Finding the pressure at which CaMg2Bi2 (P-3m1) reaches a target density

At what pressure is the density of CaMg2Bi2 (P-3m1) 6.097 g/cm³, to within 0.050 g/cm³? We find out with PBEsol calculations in ABINIT. Runs are possible only at 0, 1, 2 and 4 GPa.

At 0 GPa, the first result is 5.708 g/cm³. The current result is too low. It is known that pressure raises the density. This points to 1 GPa, which gives 5.851 g/cm³. The last two runs, joined by a straight line, point to about 2.7 GPa. The next run, at 2 GPa, the nearest available setting, gives 5.986 g/cm³. The change points the right way but falls short. We continue to 4 GPa and get 6.232 g/cm³. The search ends without a match. The target of 6.097 g/cm³ lies between the results for 2 GPa and 4 GPa, two neighbouring settings, yet both miss by more than the tolerance. 2 GPa comes closest and gives 5.986 g/cm³. Linear interpolation puts the target at about 2.9 GPa.